### Selecting from crystals of 5 elements by band gap

One candidate at a time, the band gap of 11 crystals of 5 elements is calculated with HSEsol in the unnamed plane-wave code until one lies within 0.200 eV of 5.969 eV. All calculations start from structures previously relaxed with PBEsol.

The following table gives the mean atomic mass of each candidate, which is already known.

```
candidate              mean atomic mass (u)
Ga4In4Bi3SbAs4 (R3m)                  111.7
ScAlGa4In2O12 (P1)                     38.6
ScAlGa4In2S12 (P1)                     48.3
Al2GaTlBAs5 (R3m)                      71.3
ScAlGa4In2Se12 (P1)                    76.4
BaSrZrHfO6 (P4_2/mmc)                  59.1
BaSrVSbO6 (Pm)                         49.4
Al2GaBSbAs5 (R3m)                      63.1
Li2H6SeSO10 (P1)                       14.5
BaSrZrHfO6 (F-43m)                     59.1
BaSrZrHfO6 (P4/nmm)                    59.1
```

Among crystals of 5 elements, a higher mean atomic mass has mostly gone with a smaller band gap in earlier results. The choice of candidates follows this trend.

A first calculation, for BaSrVSbO6, yields a band gap of 0.000 eV. Too low. Next comes Li2H6SeSO10, whose mean atomic mass is lower, at 14.5 u, and its result is 6.062 eV. This crystal is the one the search was looking for, found after two runs.